**Searching crystals of space group P6_3/mmc that contain oxygen for a crystal with the mean nearest-neighbour distance I need**

Among 8 crystals of space group P6_3/mmc that contain oxygen, I looked for one with a mean nearest-neighbour distance of 1.77 Å (within 0.01 Å), calculating the candidates one after another with PET-OMAD-S+D3(BJ) in UPET 0.3.1.

The mean atomic mass, known beforehand for all candidates, is given in the table below.

| candidate | mean atomic mass (u) |
|---|---|
| WO2 | 71.95 |
| InCuO2 | 52.59 |
| MoO2 | 42.65 |
| K2CO3 | 23.03 |
| GaCuO2 | 41.32 |
| BaO | 76.66 |
| Li2CO3 | 12.31 |
| AlCuO2 | 30.63 |

For crystals of space group P6_3/mmc that contain oxygen, earlier results show that the mean nearest-neighbour distance is mostly larger where the mean atomic mass is higher, so the search follows that trend. The first candidate is Li2CO3, and its mean nearest-neighbour distance comes out at 1.60 Å. The result is too low, so a crystal whose mean atomic mass is higher comes next. That is AlCuO2 (30.63 u), which gives 1.86 Å. Drawing a straight line through the two most recent results suggests a mean atomic mass near 24.29 u, so the next candidate is K2CO3, with 23.03 u, which yields 1.77 Å. This crystal fits the requirement, so no further candidates need to be checked.